Target: a lattice parameter a of 4.079 Å for SrHfO3 (cubic perovskite), within 0.003 Å. The setting varied is pressure, and the lattice parameter a is calculated with PBE using VASP 6.6.1. Runs are available only at 0, 2, 4 and 8 GPa.

Starting at 0 GPa yields 4.139 Å. Current result: too high. It is known that pressure usually shortens the lattice parameters. That points to 2 GPa, which gives 4.122 Å. From the last two points, a linear estimate places the target at about 7.1 GPa. The run at 8 GPa, the closest setting, returns 4.078 Å. This lies within tolerance of the target of 4.079 Å, and the search ends after three runs.